The search covers 9 crystals that contain oxygen, of which one with a minimum direct gap of 1.907 eV, to within 0.090 eV, is required. Each candidate is calculated individually with PBE+U+D3(BJ) in the unnamed plane-wave code. For each candidate, the mean atomic mass is already available and is listed below.

```
candidate   structure  mean atomic mass (u)
Na3AgO2          R-3m                  34.8
AgAu3O2          R-3m                 121.8
Mg5ZnO6        P4/mmm                  23.6
AlInCu2O4       P-3m1                  41.6
Zr3TiO8          Pmm2                  37.5
Mg3Zn2HgO6         C2                  41.7
Cu3AgO2          R-3m                  55.1
ScInCu2O4       P-3m1                  43.9
GaInCu2O4       P-3m1                  47.0
```

Earlier results for crystals that contain oxygen show that those with a higher mean atomic mass mostly have a smaller minimum direct gap, and this guides the choice of candidates.

Cu3AgO2 is calculated first and gives 0.292 eV.

Being too low, this value points to a crystal with a lower mean atomic mass. Mg5ZnO6, with 23.6 u, is calculated next and gives 3.724 eV.

A straight line through the preceding two results meets the target at a mean atomic mass of approximately 40.3 u. The candidate closest to this is AlInCu2O4, with 41.6 u, and it yields 1.904 eV.

Accordingly, this is the crystal that was looked for, and no further candidates need be examined.